The biaxial strain in the (001) plane at which ZrZnAgC2 (I-4m2) reaches a chosen density

The task is to find the biaxial strain in the (001) plane at which the density of ZrZnAgC2 (I-4m2) reaches 5.28 g/cm³, within 0.01 g/cm³. We answer it with PET-OMAD-S calculations in UPET. Here the available settings are -2.4, -1.6, -0.8 and 0 %, and results exist for no others.

Starting at 0 %, the result is 5.23 g/cm³.

The result up to now is too low. It is known that stretching a crystal usually lowers its density, so the setting should be changed in that sense, and we therefore try -1.6 %, obtaining 5.33 g/cm³.

Taking the last two runs as points on a straight line puts the target at roughly -0.80 %. Running at -0.8 %, as near to that as the settings allow, gives 5.28 g/cm³.

Since this lies within the tolerance of the target value, we stop here, having made three runs in total.

Each run mentioned above appears once in the table that follows, in the order it was done.

| strain (%) | density (g/cm³) |
|---|---|
| 0 | 5.23 |
| -1.6 | 5.33 |
| -0.8 | 5.28 |